For Fe2Ni8PdPt (Pm), the strain along [001] under uniaxial stress is varied until the density comes to 10.677 g/cm³, within 0.004 g/cm³. The calculations use EAM in LAMMPS. Only the settings -4.5, -3, -1.5 and 0 % are available for runs.

Starting at 0 % gives 10.594 g/cm³. Because stretching a crystal usually lowers its density, a value that is too low calls for a move toward -3 %. That run gives 10.659 g/cm³. From the last two runs, a linear estimate gives roughly -3.8 %. The closest setting that can be used is -4.5 %. It yields 10.675 g/cm³. That meets the target of 10.677 g/cm³. Search complete.

The following table gives all runs in the order in which they were carried out.

```
strain (%)  density (g/cm³)
0                    10.594
-3                   10.659
-4.5                 10.675
```